The band gap across crystals of space group R-3c and the choice of a candidate

We search 13 crystals of space group R-3c for a crystal with a band gap of 4.3 eV, accepting deviations up to 0.2 eV. Each candidate is calculated separately with TPSS in VASP. Before these calculations, the crystal structures had been relaxed with PBEsol.

The table below gives the known mean atomic mass of all candidates.

| candidate | mean atomic mass (u) |
|---|---|
| InWAs3 | 104.7 |
| Ba3LiRuO6 | 56.0 |
| LuBS3 | 56.4 |
| Sr3LiIrO6 | 50.7 |
| Sr3LiRuO6 | 42.4 |
| In2S3 | 65.2 |
| WSbAs3 | 106.1 |
| Ga2S3 | 47.1 |
| LuWAs3 | 116.7 |
| In2O3 | 55.5 |
| LuBO3 | 46.8 |
| MgCO3 | 16.9 |
| Sc2O3 | 27.6 |

Since earlier results for crystals of space group R-3c show a smaller band gap mostly accompanying a higher mean atomic mass, this relation serves as a guide in the search.

As the first candidate we take LuWAs3. Its band gap comes out at 0.0 eV. The result is below the target, so we continue with In2O3, a candidate with a lower mean atomic mass (55.5 u), and obtain 1.3 eV. To raise the value toward the target, a crystal with a lower mean atomic mass is chosen next: MgCO3, at 16.9 u, which gives 5.3 eV. By a straight line through the last two results, the target lies near a mean atomic mass of 26.5 u. Sc2O3 comes closest among the rest (27.6 u) and gives 4.4 eV. Since the value falls inside the tolerance, the search ends here with this crystal as the one sought.